# Searching crystals of space group P31m for a target mean nearest-neighbour distance

Among 15 crystals of space group P31m, we looked for a mean nearest-neighbour distance of 1.91 Å, within 0.03 Å. The mean nearest-neighbour distance was computed with MACE-MPA-0 in MACE for one candidate at a time.

The known mean atomic mass of every candidate is listed below.

```
candidate      mean atomic mass (u)
Si6GeC5                       25.10
Na2SO                         23.51
Ga3B2SbAs3N3                  51.61
Cr3Ag2TeSe5S                  77.19
Mg6TeSe5                      55.69
In6SbAs5                      98.77
MgZn3Cd2S6                    53.14
AlIn5N6                       57.09
Zn2CdHg3Se3S3                 98.17
K3As5O9                       37.41
Sc3Al3GaB5N12                 21.15
AlCoMo                        60.62
In6Sb5N                      109.31
Mg3Zn2CdSe6                   65.83
Zn6Cd6Te2SeS9                 70.39
```

For crystals of space group P31m, earlier results show that the mean nearest-neighbour distance is mostly larger where the mean atomic mass is higher. The search made use of this. We began with Zn2CdHg3Se3S3, which gives 2.49 Å. To lower the result, we chose Ga3B2SbAs3N3, whose mean atomic mass is lower (51.61 u). This gives 1.93 Å. Its value matches 1.91 Å within the tolerance, so this crystal is the one we looked for.